**The strain along [110] under uniaxial stress at which ScInN2 (P4/mmm) reaches a target band gap**

At which strain along [110] under uniaxial stress does the band gap of ScInN2 (P4/mmm) come to 0.75 eV? We accept results within 0.01 eV. The calculations use r2SCAN in the unnamed code. Only the following settings are possible for the runs: 0, +1.2, +2.4 and +3.6 %.

The first run is at 0 %. It gives 1.01 eV.

The search started at one end of the range, and the result was too high. That leaves only the settings on one side. I chose +2.4 % for the next run. The result was 0.84 eV.

The last two runs give a linear estimate of about +3.7 %. The nearest available setting is +3.6 %. It gives 0.75 eV.

This is within the tolerance, and the search is finished.